The question is which pressure gives SF6 (Im-3m) a band gap of 7.85 eV, with a tolerance of 0.01 eV. MS2 calculations in GPAW 26.7.0 settle it. The calculations start from structures already relaxed with HSE06+D3. The choice is limited to 0, 2, 4, 6 and 8 GPa, since calculations are possible at these settings and at no others.

First, 0 GPa: the run gives 7.58 eV.

Since the first run already used an end setting and fell short, the remaining candidates all lie on one side of it. Of these, 4 GPa was tried next and gave 7.70 eV.

A linear estimate puts the target at roughly 9.0 GPa, so the next run is at 8 GPa, the closest setting. It gives 7.86 eV.

Since the result is within the tolerance, the search ends.